### The thickness of a hydrogen-capped film with (110) faces at which Ge (diamond) reaches a set minimum direct gap

The minimum direct gap of Ge (diamond) depends on the thickness of a hydrogen-capped film with (110) faces. The aim is a value of 0.87 eV, within 0.07 eV. The runs use PBEsol in VASP. Calculations are available only at 4, 8, 12.1 and 16.1 Å.

The search starts at 16.1 Å. The result is 0.68 eV. A value that is too low came from the first run. That run used a setting at the end of the range. The remaining candidates all lie on one side. 8 Å comes next. The result is 1.17 eV. The target lies between the results at 8 Å and 16.1 Å. The next run is at 12.1 Å, between the two. It gives 0.91 eV. The result matches the target of 0.87 eV within the tolerance. No further run is needed.